Search over pressure for a target mean nearest-neighbour distance of Pd3Pt2Ge2Sn3 (P3m1)

Using MACE 0.3.16 with MACE-MPA-0, I looked for the pressure at which the mean nearest-neighbour distance of Pd3Pt2Ge2Sn3 (P3m1) came to 2.60 Å, allowing a deviation of 0.01 Å. The set of settings open to calculation was 0, 2, 4 and 6 GPa, and nothing else.

Starting at 0 GPa, I got 2.64 Å. With the result too high, I used the fact that pressure usually brings the atoms closer together to pick the side of the next step. 2 GPa gave 2.63 Å. The step was in the right direction but too small. Going further to 4 GPa gave 2.62 Å. That moved in the right direction but fell short, so I went further, to 6 GPa, which gave 2.60 Å. With that run inside the tolerance, the search was complete after four runs.